**Density of Au2Pb (cubic Laves) as a function of biaxial strain in the (110) plane**

For Au2Pb (cubic Laves), the question is which biaxial strain in the (110) plane gives a density of 15.78 g/cm³ within 0.03 g/cm³. Each run is an LDA calculation in SIESTA. Calculations are available only at 0, +1.2, +2.4 and +3.6 %.

A first calculation at +1.2 % yields 15.96 g/cm³.

So far the value is too high. It is known that stretching a crystal usually lowers its density. Accordingly +2.4 % is tried next and yields 15.79 g/cm³.

This satisfies the tolerance. No more settings are tried.